**Which biaxial strain in the (001) plane gives BaAl4 (I4/mmm) the wanted mean nearest-neighbour distance**

At which biaxial strain in the (001) plane does BaAl4 (I4/mmm) reach a mean nearest-neighbour distance of 2.826 Å, to within 0.001 Å? This is settled by PET-OMAD-S calculations run in UPET 0.3.1. Available settings for the runs: -1.5, -0.75, 0, +0.75 and +1.5 %, and no others.

Run 1, at -0.75 %, comes out at 2.831 Å. Because stretching a crystal usually moves its atoms apart, a value that is too high means stepping toward -1.5 %. Result: 2.826 Å. That is within tolerance, so the search stops here.